r2SCAN calculations in GPAW are used to find the pressure that gives Al3InAs2P2 (Pmm2) a lattice parameter b of 4.013 Å. A result within 0.001 Å counts as a match. The settings that can be computed are 0, 0.5, 1 and 1.5 GPa.

The first run, at 1 GPa, gives 4.005 Å. A value that is too low calls for a change of setting. It is known that pressure usually shortens the lattice parameters. This points to 0 GPa. With 0 GPa, the value is 4.021 Å. By a straight line through the last two results, the target lies at about 0.50 GPa. 0.5 GPa is the nearest setting that can be used. It gives 4.013 Å. This is within the tolerance of the target. The search ends.